# BPO4 (I-4) with the biaxial strain in the (100) plane varied to match a required minimum direct gap

Using PBEsol in VASP, we searched for the biaxial strain in the (100) plane at which the minimum direct gap of BPO4 (I-4) equalled 7.14 eV within 0.04 eV. The available settings were -1.5, 0, +1.5 and +3 %, and no calculations were made between or beyond them.

The search started with a run at 0 %, which gave 7.49 eV. As the first value was too high and its trend unknown, a second run was made at -1.5 %, which gave 7.64 eV. Treating the last two results as lying on a straight line gave an estimate of about +3.5 %, so the next run was made at +3 %, yielding 7.06 eV. Since the results at 0 % and +3 % bracketed the target, we tried +1.5 %, which lies between them, and obtained 7.28 eV. The settings +1.5 % and +3 % were neighbours, and the target of 7.14 eV lay between their results. Neither result fell within the tolerance, so the search ended without a match. The closer of the two was +3 %, with 7.06 eV. A straight line between the two results reached the target at about +2.5 %.

For reference, the runs were tabulated as follows, in the sequence in which they were performed.

| strain (%) | minimum direct gap (eV) |
|---|---|
| 0 | 7.49 |
| -1.5 | 7.64 |
| 3 | 7.06 |
| 1.5 | 7.28 |